I look for an ionisation energy of 5.1 eV, within 0.2 eV, among 11 films with (110) faces. The calculations are done with r2SCAN in GPAW, one crystal at a time. Here is the band gap of each candidate, as found in earlier calculations.

\begin{tabular}{lrrr}
\hline
candidate & crystal structure & film & band gap (eV) \\
\hline
SrF2(110) & fluorite & 16.3 Å & 6.3 \\
CuBr(110) & zinc blende & 10.1 Å & 1.4 \\
SiO2(110) & I-42d & 10.6 Å & 4.4 \\
KCl(110) & rock salt & 8.8 Å & 5.2 \\
TiCoSb(110) & half-Heusler & 6.2 Å & 0.2 \\
SiGe(110) & Imm2 & 10.3 Å, H-capped & 1.0 \\
Cd2Sn3O8(110) & C2/m & 10.9 Å & 1.5 \\
CdO(110) & zinc blende & 5.4 Å & 1.0 \\
GeO2(110) & I-42d & 5.4 Å & 3.0 \\
NbN(110) & I4\_1md & 7.1 Å & 0.2 \\
SiC(110) & zinc blende & 12.3 Å, H-capped & 2.2 \\
\hline
\end{tabular}

I rely on a pattern seen earlier for films with (110) faces: those with a larger band gap mostly show a higher ionisation energy.

The first candidate is TiCoSb(110). It gives 4.3 eV. That is too low, so I turn to a crystal with a larger band gap: SiGe(110), at 1.0 eV. It gives 4.6 eV. A straight line through the last two results puts the target at a band gap of about 2.3 eV. Of the crystals left, SiC(110) comes nearest, at 2.2 eV, and it gives 5.2 eV. This is near enough to 5.1 eV, and I take this crystal as the one sought.